### On finding a specified shear modulus among crystals of space group P6_3/mmc that contain aluminium

Among 12 crystals of space group P6_3/mmc that contain aluminium, we seek a crystal whose shear modulus equals 12.9 GPa to within 3.0 GPa. Candidates are calculated one after the other with SevenNet-l3i5, using SevenNet. The mean nearest-neighbour distance of each candidate is known from earlier calculations and is listed in the following table.

| candidate | mean nearest-neighbour distance (Å) |
|---|---|
| AlPt2 | 2.593 |
| LaAlAu | 2.882 |
| Zn2Al2O5 | 1.937 |
| AlInSe3 | 2.587 |
| Ta2Al3Ir | 2.630 |
| Zn2AlInO5 | 1.973 |
| Zr4AlN3 | 2.382 |
| SrLiAl | 3.124 |
| ScAlSe3 | 2.573 |
| Nb2Al3C4 | 2.064 |
| Ta3Al3C5 | 2.090 |
| Ta2Al3Rh | 2.637 |

In earlier results for crystals of space group P6_3/mmc that contain aluminium, the mean nearest-neighbour distance and the shear modulus mostly move in opposite directions, a larger mean nearest-neighbour distance corresponding to a lower shear modulus. This trend directs the search.

The first candidate is LaAlAu, whose shear modulus comes out as 19.5 GPa. The value lies above the target. Choosing a larger mean nearest-neighbour distance, the next candidate is SrLiAl at 3.124 Å, giving 12.7 GPa. The crystal sought has thereby been found, after two runs in total.